Our question is this: which biaxial strain in the (001) plane brings the density of Al2Co3Cu3 (Amm2) to 7.64 g/cm³, to within 0.01 g/cm³? To find out, we run calculations with PBEsol in VASP 6.6.1. One practical point before we go on: calculations can be done only at -0.75, 0, +0.75 and +1.5 %.

The first run, at 0 %, gives 7.73 g/cm³. The current result is too high. We can use what we know, namely that stretching a crystal usually lowers its density, to pick +1.5 % as the next setting. It gives 7.60 g/cm³. A linear estimate based on the last two runs points to about +1.04 %. At +0.75 %, the nearest available setting, the result is 7.66 g/cm³. Between +0.75 % and +1.5 % there are no other settings to try, and the target of 7.64 g/cm³ falls between their results. Neither result is within the tolerance, though. The best we have is +0.75 %, at 7.66 g/cm³. A straight-line estimate puts the target at about +1.00 %.